**Setting the mean nearest-neighbour distance of BaHfAl2O6 (R32) by varying the pressure**

For BaHfAl2O6 (R32), the pressure giving a mean nearest-neighbour distance of 1.980 Å (within 0.002 Å) is determined by a series of MACE-MPA-0 runs in MACE. Calculations are available for 0, 3, 6 and 12 GPa only.

At 0 GPa, the first run yields 2.016 Å. It is known that pressure usually brings the atoms closer together. As the current value is too high, 3 GPa is run next and gives 2.007 Å. From the last two runs, a straight line suggests about 12.0 GPa. The closest setting available is 12 GPa, which yields 1.979 Å. With this, the tolerance is satisfied. In total, three runs were made.